Among 12 crystals that contain copper, which one has a density of states near the Fermi level of 0.30 states/eV per atom, within 0.02 states/eV per atom? r2SCAN+rVV10 calculations in VASP are run for one candidate at a time. Geometries were not relaxed here. They were taken from a relaxation with r2SCAN+D3(BJ).

For every candidate, the mean atomic mass is already known. It is listed below.

\begin{tabular}{lrr}
\hline
candidate & structure & mean atomic mass (u) \\
\hline
CuO2 & rutile & 31.8 \\
CuSn3O4 & P4mm & 60.5 \\
CuSe & Pmmn & 71.3 \\
Cu2GeSnO6 & Pmm2 & 41.4 \\
Cu2SeBr2 & Pmmm & 73.2 \\
CuO2 & I4\_1/amd & 31.8 \\
CuSnO2 & P4mm & 53.6 \\
CuS & Pmmn & 47.8 \\
CuSe & P4/nmm & 71.3 \\
CuTe & Pmmn & 95.6 \\
CuO2 & Cmcm & 31.8 \\
CuO2 & R-3m & 31.8 \\
\hline
\end{tabular}

For crystals that contain copper, earlier results indicate that the density of states near the Fermi level is mostly lower where the mean atomic mass is higher. The search uses this to decide which candidate to try.

First candidate: Cu2GeSnO6, with 0.45 states/eV per atom.

This is too high. The next candidate is CuSn3O4, whose mean atomic mass is higher, at 60.5 u. It gives 0.20 states/eV per atom.

Linear estimate: a mean atomic mass of about 52.9 u. Nearest remaining candidate: CuSnO2, with 53.6 u. Result: 0.30 states/eV per atom.

This crystal meets the target. Done.